**Screening crystals that contain tin for a chosen effective hole mass**

The question here is which of 11 crystals that contain tin has an effective hole mass of 0.63 mₑ, within 0.04 mₑ. We calculate the effective hole mass one candidate at a time with LDA in GPAW 26.7.0.

From earlier calculations, we already know the band gap of each candidate:

| candidate | structure | band gap (eV) |
|---|---|---|
| Mg2SiSnAs4 | I-4 | 1.09 |
| Si3SnO8 | Pmmm | 3.43 |
| Si7SnC8 | P3m1 | 0.58 |
| Hf2GeSnO8 | Pm | 2.81 |
| ZrHfSn2S8 | P3m1 | 0.75 |
| HfSnO3 | R3m | 2.66 |
| TiGeSn2O8 | Cmm2 | 1.86 |
| SnPbBi2O6 | R3 | 2.03 |
| Hf2AgIrSn2 | R3m | 0.78 |
| SiSnC2 | P3m1 | 0.98 |
| TiCd2SnO6 | R3 | 2.31 |

Earlier results give a useful rule for crystals that contain tin: where the band gap is larger, the effective hole mass is mostly larger as well. We let this guide the choice.

We begin with TiGeSn2O8. The calculation gives 1.47 mₑ. Too high. ZrHfSn2S8, whose band gap is 0.75 eV, is smaller in band gap and gives 0.75 mₑ. The result exceeds the target, so a smaller band gap is needed. Si7SnC8 has 0.58 eV and gives 0.63 mₑ. This is the crystal we were looking for, so the search ends here.